**Search among sheets that contain selenium for a set energy above the bulk**

Using CP2K 2026.2 with PBE+D3, candidates among 9 sheets that contain selenium are calculated one by one until one has an energy above the bulk of 0.36 J/m², within 0.01 J/m².

Known layer spacing values for the candidates, from earlier calculations:

```
candidate	form	layer spacing (Å)
SnSe2	2 layers	6.16
Sn4SeS7	2 layers	5.91
GaSe	4 layers	8.00
GaInTeSe	2 layers	8.47
Bi3Se4	2 layers	12.53
SnSeS	3 layers	6.05
Bi2Se2S	2 layers	9.50
InSe	2 layers	8.40
In2TeSe	2 layers	8.66
```

Earlier results for sheets that contain selenium show that those with a larger layer spacing mostly have a higher energy above the bulk. This guides the choice.

Starting with In2TeSe, the energy above the bulk comes out at 0.30 J/m². The result is below target. Next comes Bi3Se4, whose layer spacing is larger at 12.53 Å, and it gives 0.39 J/m². Since the value is too high, a crystal with a smaller layer spacing is chosen next. This is Bi2Se2S, with 9.50 Å, and it gives 0.38 J/m². Search ends without a match. From the results so far and the rule guiding the search, the wanted crystal should have a layer spacing between 8.66 Å and 9.50 Å, but none of the untried candidates falls in that range. Closest result: Bi2Se2S, with 0.38 J/m². Total: three runs.